**Al5GaAs6 (Cm): solving for the share of Al replaced by B that yields a given formation energy**

We want to find the share of Al replaced by B at which Al5GaAs6 (Cm) has a formation energy of 0.0132 eV/atom, give or take 0.0200 eV/atom. The runs use PBE in VASP. The settings available for a run are 0, 20, 60, 80 and 100 %, and nothing in between.

To begin, we calculate at 20 %. The result is -0.2825 eV/atom.

Since the result falls short and a single run shows no direction, we check 60 % as well. There the value is -0.0459 eV/atom.

We are getting closer but are not there yet, so we continue to 80 % and obtain 0.0162 eV/atom.

The result falls within the tolerance, which completes the search.